We search for the strain along [1-100] under uniaxial stress that brings the volume per atom of SnSe2 (CdI2 type) to 25.681 Å³ within 0.006 Å³, using PBE+D3(BJ) in VASP. The available runs cover 0, +0.5, +1 and +1.5 % and no settings in between.

At +1.5 %, the first run yields 25.718 Å³.
The current result is too high, and stretching a crystal usually gives it more volume. The search therefore tries +0.5 % next and obtains 25.635 Å³.
The linear estimate from the last two runs puts the target near +1.05 %. We run the closest setting, +1 %, and get 25.681 Å³.
This is close enough to 25.681 Å³ to meet the tolerance, so no further runs follow.